## The strain normal to the plane of W2Te2SeS (P3m1) as a function of biaxial strain in the (0001) plane, with a search for a target value

For W2Te2SeS (P3m1), I want the biaxial strain in the (0001) plane that puts the strain normal to the plane at -0.729 %, within 0.100 %. The runs use LDA in GPAW 26.7.0. I can give results for -3, -1.5, +1.5 and +3 % only, since these are the settings at which runs are possible.

My first run is at +3 % and yields -1.369 %.

Because a crystal that is stretched in a plane usually gets thinner across it and the current value is too low, the next setting to try is -1.5 %. It gives 0.715 %.

A linear estimate gives about +1.6 %. The nearest setting to that is +1.5 %, where the result is -0.698 %.

With this, the search is done. The result is within the tolerance, and it took three runs.